Tuning the volume per atom of TiO2 (I4_1/amd) by biaxial strain in the (100) plane

The aim is to find the biaxial strain in the (100) plane at which the volume per atom of TiO2 (I4_1/amd) reaches 10.973 Å³, within 0.030 Å³. This is determined with Buckingham calculations in LAMMPS. Runs are available at -3, -2, -1 and 0 % and at no intermediate or further settings.

At 0 %, the first calculation gives 11.335 Å³. It is known that stretching a crystal usually gives it more volume. With the current value too high, this points to -1 % as the next setting. The run gave 11.156 Å³. A linear estimate based on the last two runs gives -2.0 %. This is rounded to the nearest available setting, -2 %, which gives 10.975 Å³. This is sufficiently close to the target of 10.973 Å³, so the search ends after three runs.